In this part I wanted to find out at which biaxial strain in the (001) plane the minimum direct gap of ZnGeP2 (I-42d) reaches 2.099 eV, within 0.004 eV. To answer this I ran calculations with DD-RSH-CAM in the unnamed plane-wave code. For the geometry of each crystal I used structures relaxed earlier with r2SCAN. Only -1.5, -1, -0.5 and 0 % could be used as settings in my runs.

For a starting point I chose -1.5 %. This gave 2.109 eV. Since I had started at one end of the range and the result was too high, I could only move in one direction. I chose -1 % next, and it gave 2.098 eV. The result is within the tolerance, which ended the search after two runs.